**On the biaxial strain in the (001) plane required for a specified band gap in Sn2TeSe (Amm2)**

At which biaxial strain in the (001) plane does the band gap of Sn2TeSe (Amm2) come to 1.081 eV, within a tolerance of 0.030 eV? Calculations with PBE0, carried out in PySCF, are used to answer this. The crystal structures used in these calculations had previously been relaxed with rev-vdW-DF2. Runs were possible at -1.5, 0, +1.5 and +3 % only, and the discussion below is confined to these settings.

The search begins at 0 %, where the result is 0.903 eV. The value lies below the target. To establish the direction of the dependence, the calculation is repeated at +3 %, where the result is 1.214 eV. A linear estimate based on the last two runs places the target near +1.7 %. The closest setting that can be used is +1.5 %, and there the result is 1.097 eV. The deviation from the target is within the tolerance. The search is accordingly complete after three runs.